Using GPAW 26.7.0 with PBEsol, we change the biaxial strain in the (001) plane for Si4GeSn3 (Cmm2) until its density lies within 0.006 g/cm³ of 4.402 g/cm³. No setting other than -0.8, 0, +0.8 and +1.6 % can be run.

At 0 %, the first result is 4.442 g/cm³. So far the result is too high, and stretching a crystal usually lowers its density. The search therefore moves to +0.8 % and obtains 4.403 g/cm³. The result is close enough to 4.402 g/cm³, and the search ends here.